For Ge7Sn (Cm), the biaxial strain in the (001) plane is varied until the mean nearest-neighbour distance comes to 2.4493 Å within 0.0020 Å. Runs use VASP with PBEsol. Runs are possible only at -2, -1, 0, +1 and +2 %.

The first run, at +1 %, gives 2.4836 Å. So far the value is too high. Given that stretching a crystal usually moves its atoms apart, 0 % is run next and produces 2.4724 Å. Drawing a straight line through the last two runs puts the target at about -2.1 %. The run at -2 %, nearest to it, gives 2.4496 Å. This is within the tolerance, so the search ends.

For reference, the runs described above are listed below in the order they were carried out.

| strain (%) | mean nearest-neighbour distance (Å) |
|---|---|
| 1 | 2.4836 |
| 0 | 2.4724 |
| -2 | 2.4496 |